**PdIr3SiGe (Pmma): the lattice parameter b as a function of the pressure**

For PdIr3SiGe (Pmma), the lattice parameter b is to be brought to 3.889 Å, within 0.001 Å, by varying the pressure. Calculations with PBE in VASP supply the values. Only the settings 0, 3, 6, 9 and 12 GPa can be computed.

A first calculation at 12 GPa yields 3.873 Å. The value so far is too low. Since pressure usually shortens the lattice parameters, the next setting is 9 GPa. It gives 3.878 Å. A straight line through the last two runs reaches the target at about 2.4 GPa. The nearest available setting is 3 GPa, which gives 3.888 Å. This is within the tolerance, and the search ends.